At which pressure does the volume per atom of GaAlAs2 (R3m) come to 22.16 Å³, within 0.03 Å³? This is answered with GFN1-xTB in tblite. Values can be obtained at 0, 0.5, 1, 1.5 and 2 GPa, but not in between.

The first run, at 0 GPa, gives 22.82 Å³. The result so far is too high. Since pressure lowers the volume per atom, the next setting is 1 GPa. It gives 22.47 Å³. A straight line through the last two points crosses the target at about 1.89 GPa. The run at 2 GPa, the nearest setting, gives 22.15 Å³. The result is close enough to the target. The search took three runs.